The problem is to find the biaxial strain in the (001) plane at which the density of GeO2 (rutile) reaches 5.74 g/cm³, within 0.01 g/cm³. Calculations with PET-OMat-S in UPET are used to answer it. The search is restricted to the settings at which runs can be performed, namely -1.2, 0, +1.2 and +2.4 %.

A first calculation at −1.2 % gives a value of 6.03 g/cm³. As the value found so far is too high and stretching a crystal usually lowers its density, the search continues with +1.2 %. The result at this setting is 5.83 g/cm³. A linear estimate from the last two results places the target near +2.3 %. We therefore run at +2.4 %, the nearest setting available, and obtain 5.73 g/cm³. The result therefore meets the target within the tolerance. In total, three runs were needed.